**In-plane stress of Be (hcp) as a function of biaxial strain in the (10-10) plane**

The target is an in-plane stress of −5.30 GPa for Be (hcp), to within 0.50 GPa. The setting varied is biaxial strain in the (10-10) plane, and each run uses r2SCAN in the unnamed code. Calculations are available only at the following settings: -1.5, -0.75, +0.75 and +1.5 %.

The search begins at −0.75 %, with a result of −2.71 GPa. Given that more stretching needs more tensile stress, and that the present result is too high, the search continues with −1.5 %. The value there is −5.52 GPa. The search is complete after two runs, since the result lies within the tolerance.